The goal was to identify which of 13 crystals of space group P3m1 has a bulk modulus of 40.60 GPa to within 10.00 GPa. For this purpose, the bulk modulus was calculated with PET-OMAD-S in UPET, one candidate after another. For each candidate, the mean nearest-neighbour distance obtained in earlier calculations is given in the table below.

```
candidate   mean nearest-neighbour distance (Å)
Al2InAsP2                                  2.43
TaV2RuCN3                                  2.08
Ge9Sn4C3                                   2.24
In2BP3                                     2.26
Ge3Pb                                      2.54
Ga3Sb2As                                   2.55
ZrHfCN                                     2.28
NbGaC2                                     2.02
Nb2WCN2                                    2.19
Zr2HfCN2                                   2.27
Al3In3P2N4                                 2.09
Zn3CdSe2S2                                 2.40
GaIn3Sb4                                   2.76
```

For crystals of space group P3m1, a larger mean nearest-neighbour distance has mostly been found alongside a lower bulk modulus in earlier results, which informed the order in which candidates were examined.

The first candidate, NbGaC2, gives a bulk modulus of 155.01 GPa.

This is above the target, so we turned to a crystal with a larger mean nearest-neighbour distance, namely In2BP3 (2.26 Å), which gives 75.48 GPa.

A straight line through the last two results puts the target at a mean nearest-neighbour distance of about 2.37 Å. Of the candidates left, Zn3CdSe2S2 comes nearest, with 2.40 Å. It gives 63.77 GPa.

A straight line through the last two results puts the target at a mean nearest-neighbour distance of about 2.68 Å. Of those left, GaIn3Sb4 comes nearest (2.76 Å), and it gives 42.34 GPa.

This crystal is therefore the one sought, and the search ended after four runs.